# The density of states near the Fermi level across crystals that contain iridium and the crystal closest to a target

We are looking among 8 crystals that contain iridium for one with a density of states near the Fermi level of 1.409 states/eV per atom, give or take 0.040 states/eV per atom. Each candidate is calculated separately with PBE in VASP. Structure relaxation was done first, with PBEsol, and the values here build on those structures.

Listed below is the known mean atomic mass for each of the candidates.

| candidate | structure | mean atomic mass (u) |
|---|---|---|
| Ti2NiIrSi4 | Pm | 57 |
| IrWGe2 | Heusler | 130 |
| CuIr2 | I4/mcm | 149 |
| Ni2Cu2Ir | I4/mmm | 87 |
| TiIrSi2 | P2_1/m | 74 |
| Ir3Ru4 | R-3m | 140 |
| IrRu | P-3m1 | 147 |
| NiIrGe2 | Pmn2_1 | 99 |

The choice follows a trend seen for crystals that contain iridium. Earlier results show that a higher mean atomic mass mostly comes with a higher density of states near the Fermi level. Starting with NiIrGe2, we get 0.185 states/eV per atom. Too low. We move to a higher mean atomic mass and take IrRu, with 147 u, which gives 0.854 states/eV per atom. The result falls short, so we pick CuIr2, whose mean atomic mass is higher at 149 u. We get 1.401 states/eV per atom. This is the crystal we were after, found after three runs.